We screen 13 crystals of space group P3m1 for a formation energy of -1.118 eV/atom, with a tolerance of 0.050 eV/atom. Each calculation uses PBEsol in Quantum ESPRESSO 7.5 and treats a single candidate. The following table gives the known mean atomic mass for all candidates.

| candidate | mean atomic mass (u) |
|---|---|
| HgPbBi2 | 206 |
| Ga2InBi2Sb | 132 |
| SiGeSn2 | 85 |
| Al3CoNiRh | 50 |
| Mg3Te2S | 60 |
| Al2InSbAs2 | 73 |
| Ga2BSb3 | 86 |
| AlB3N4 | 14 |
| Y2ScAlIn4N8 | 51 |
| AlIn5Ni3 | 86 |
| MgCuTe2 | 86 |
| TiTa | 114 |
| Al5NiCuPt2 | 72 |

The choice of candidates follows a trend in earlier results for crystals of space group P3m1. There, a higher mean atomic mass mostly comes with a higher formation energy.

The first candidate is Al5NiCuPt2. Its formation energy comes out as -0.480 eV/atom.

The value lies above the target, so we move to a lower mean atomic mass. AlB3N4 has 14 u and gives -1.101 eV/atom.

The target, -1.118 eV/atom, is thus met by this crystal. In total the search took two runs.